At which biaxial strain in the (010) plane does FeCoNiPt (Pmmm) reach an in-plane stress of -3.18 GPa, within 0.70 GPa? Runs with PBEsol in VASP answer this. We can compute at -2.4, -1.2, +1.2 and +2.4 %, and at no setting in between.

The first calculation, at -2.4 %, returns -7.85 GPa.

As more stretching needs more tensile stress, a value that is too low calls for a step toward -1.2 %. That run gives -3.60 GPa.

This result is close enough to -3.18 GPa, and the search ends.